Task for Na (bcc): tune the pressure until the Fermi velocity hits 11.6 ×10⁵ m/s, within 0.1 ×10⁵ m/s. All runs use WC in Elk. Before these calculations, another method, PBE, relaxes the crystal structures. The setup allows runs at 0, 2, 4 and 6 GPa and at no other settings.

We start at 0 GPa and get 10.6 ×10⁵ m/s.

At the extreme setting tried first, the value is too low, so only one direction is open. The next run takes 2 GPa and returns 11.1 ×10⁵ m/s.

A straight line through the last two runs reaches the target at about 4.0 GPa. The nearest available setting is 4 GPa, and it gives 11.3 ×10⁵ m/s.

Drawing a straight line through the last two points puts the target near 7.0 GPa. At 6 GPa, the nearest option, we obtain 11.6 ×10⁵ m/s.

The result falls within the tolerance, and the search ends.

Here are the runs from this entry, in the order they ran.

```
pressure (GPa)  mean Fermi velocity (×10⁵ m/s)
0                                         10.6
2                                         11.1
4                                         11.3
6                                         11.6
```